Which of 8 sheets that contain tellurium has an interlayer binding energy of 0.2320 J/m², within 0.0100 J/m²? Interlayer binding energy is calculated for one candidate at a time with PBE+D3(BJ) in Quantum ESPRESSO 7.5.

Values of the layer spacing, known from earlier calculations, are:

| candidate | form | layer spacing (Å) |
|---|---|---|
| Ge2P2Te | parallel, P over P | 10.8463 |
| Bi2Te3 | parallel, Te over Te | 11.3351 |
| BiSbTe3 | turned 180°, Te over Te | 11.2548 |
| B2TeS2 | parallel, S over a deeper S | 9.5806 |
| Sb2Te2Se | turned 180°, Te over Sb | 9.9840 |
| InTe | turned 180°, Te over In | 8.7976 |
| Bi2Te2Se | turned 180°, Te over Bi | 10.1137 |
| SnTe2 | turned 180°, Te over Sn | 6.0349 |

Earlier results for sheets that contain tellurium show that those with a larger layer spacing mostly have a lower interlayer binding energy. This guides the choice of candidates.

The first candidate is InTe. Its interlayer binding energy is 0.2997 J/m².

This is too high, so a crystal with a larger layer spacing is next: B2TeS2, with 9.5806 Å. It gives 0.4227 J/m².

With B2TeS2, the search moved away from the target, showing that layer spacing is not all that counts. Since the value is above the target, Ge2P2Te is chosen for its larger layer spacing (10.8463 Å). Result: 1.1014 J/m².

For Ge2P2Te, the deviation from the target increased despite the trend in layer spacing. The rule of thumb does not hold in every case. Since the value is above the target, Bi2Te3 is chosen for its larger layer spacing (11.3351 Å). Result: 0.2316 J/m².

This is the crystal being searched for, and the search ends.